### Finding the strain along [0001] under uniaxial stress that gives WSe2 (P6_3/mmc) a set minimum direct gap

Using VASP 6.6.1 with PBE+D3(BJ), we change the strain along [0001] under uniaxial stress for WSe2 (P6_3/mmc) until its minimum direct gap lies within 0.01 eV of 1.50 eV. The available settings are -3.6, -2.4, -1.2 and 0 %, and no others.

The first run, at -1.2 %, gives 1.53 eV.

That is too high, and one run does not show which way to go, so a second run follows at -3.6 %: 1.47 eV.

From a straight line through the last two points, the target lies at about -2.4 %. At -2.4 %, the nearest available setting, the run gives 1.50 eV.

The result is close enough to 1.50 eV, and the search ends here.